Finding the right biaxial strain in the (111) plane for the volume per atom of Li2Zn3Te4 (P-43m)

You wanted to know what biaxial strain in the (111) plane brings the volume per atom of Li2Zn3Te4 (P-43m) to 27.2 Å³, give or take 0.1 Å³. I ran PET-MAD-S 1.6 calculations in UPET to find out. Bear in mind that the only settings available for runs are -1.6, -0.8, 0, +0.8 and +1.6 %.

I started at −1.6 %, which gave 26.0 Å³. So far the value had come out too low. As stretching a crystal usually gives it more volume, the sensible next step was 0 %, and that run gave 26.6 Å³. Going by a straight line through the two most recent runs, the target should lie near +1.60 %. I used the nearest available setting, +1.6 %, which gave 27.2 Å³. That falls within the tolerance, so no further runs were needed.